To find which of 11 crystals that contain silicon has a formation energy of -1.202 eV/atom within 0.030 eV/atom, I calculated the formation energy for one candidate at a time with PBEsol in VASP. Earlier calculations give the following volumes per atom for the candidates:

```json
[
  {"candidate": "VMoSi3Ge (Amm2)", "volume per atom (Å³)": 13.357},
  {"candidate": "Zn3Si2GeP6 (P31m)", "volume per atom (Å³)": 19.207},
  {"candidate": "SiGeN2O (Cc)", "volume per atom (Å³)": 12.889},
  {"candidate": "NbWSi4 (C2/m)", "volume per atom (Å³)": 13.892},
  {"candidate": "Si5GeSn2 (P-42m)", "volume per atom (Å³)": 23.614},
  {"candidate": "Ni3PdSi2Sn2 (Pm)", "volume per atom (Å³)": 15.041},
  {"candidate": "CdCuAgSiS4 (I-4)", "volume per atom (Å³)": 20.047},
  {"candidate": "Ti2WMoSi8 (C222)", "volume per atom (Å³)": 13.521},
  {"candidate": "ScVSiGe (Pmc2_1)", "volume per atom (Å³)": 15.551},
  {"candidate": "Si3Ge3Sn4 (R3m)", "volume per atom (Å³)": 26.357},
  {"candidate": "LiSi2 (CdI2 type)", "volume per atom (Å³)": 17.819}
]
```

Earlier results for crystals that contain silicon show that those with a larger volume per atom mostly have a higher formation energy. That is a useful guide when choosing the next candidate.

I started with ScVSiGe, which gives -0.518 eV/atom. The result is above the target, so I moved to a crystal with a smaller volume per atom, namely SiGeN2O (12.889 Å³). That gives -1.220 eV/atom. So this crystal is the one, found after two runs.